Finding the share of Ga replaced by In at which Ga3AlAs4 (P-43m) reaches a set lattice parameter a

The question is at which share of Ga replaced by In the lattice parameter a of Ga3AlAs4 (P-43m) comes to 5.6812 Å, within 0.0200 Å. The runs use PET-MAD-S 1.6 in UPET. The available settings are 0, 33.3, 66.7 and 100 %. No other setting can be run.

At 100 %, the first run gives 5.9931 Å. Run 1 was at an end of the available range. The value was too high. The search continues on the one remaining side. Setting 33.3 % gives 5.7829 Å. From the last two runs, a straight line puts the target at about 1 %. At 0 %, the closest setting, the run gives 5.6741 Å. This lies within the tolerance. The search is complete after three runs.